# Search among crystals that contain strontium for a target band gap

We require a crystal, from 10 crystals that contain strontium, whose band gap is 0.83 eV (tolerance 0.20 eV). Each candidate is calculated in turn with CP2K at the rev-vdW-DF2 level.

For each candidate, the formation energy from previous calculations is tabulated below.

| candidate | formation energy (eV/atom) |
|---|---|
| CsSr4 (R-3m) | 0.061 |
| SrCN2 (R-3m) | -0.953 |
| SrCaBr2Cl2 (R3m) | -2.491 |
| SrAlGaS4 (P4/nbm) | -1.474 |
| BaSr4 (R-3m) | -0.002 |
| CsSrBr2Cl (Pm) | -2.351 |
| Sr3MgSe4 (Pm-3m) | -1.827 |
| SrCaBrN (P2/m) | -1.589 |
| SrAg2Si2 (I4/mmm) | -0.286 |
| NaSrInHg (P4/nmm) | -0.336 |

Earlier results for crystals that contain strontium show that those with a higher formation energy mostly have a smaller band gap. This guides the choice of candidates.

Starting with CsSrBr2Cl, the band gap comes out at 4.21 eV.

Since the value is too high, the search moves to a higher formation energy and takes NaSrInHg (-0.336 eV/atom), which yields 0.00 eV.

From the last two results, a linear estimate puts the target at a formation energy of roughly -0.733 eV/atom. Among those left, SrCN2 is nearest with -0.953 eV/atom. It yielded 2.96 eV.

Search closed after three runs. On the results to date and the rule used to guide the search, the required crystal should have a formation energy between -0.953 eV/atom and -0.336 eV/atom. None of the candidates not yet tried falls within that range. The nearest result was that of NaSrInHg, at 0.00 eV.